For Mg2PbI6 (R3m), the aim is a mean nearest-neighbour distance of 2.8033 Å within 0.0070 Å, reached by varying the share of I replaced by Br. The runs use PET-OMat-S+D3(BJ) in UPET. Runs can be carried out at 0, 8.3, 50, 83.3 and 100 %, and at no other setting.

Starting at 0 %, the calculation returns 3.0247 Å. The value from the first run, made at the end of the available range, is too high. The search accordingly moves to the settings that remain on one side, beginning with 8.3 %, which gives 2.9893 Å. A linear estimate from the last two results places the target near 51.9 %. The closest setting available, 50 %, yields 2.8789 Å. By a linear estimate through the last two points, the target lies at about 78.6 %. The next run therefore uses 83.3 % and gives 2.8228 Å. The last two runs, joined by a straight line, point to roughly 94.9 %. At 100 %, the closest setting that can be used, the result is 2.8064 Å. After five runs, the search ends at 100 %, where the value of 2.8064 Å meets the target.

The runs described above are listed below in the order in which they were performed.

```
share replaced (%)  mean nearest-neighbour distance (Å)
0                                                3.0247
8.3                                              2.9893
50                                               2.8789
83.3                                             2.8228
100                                              2.8064
```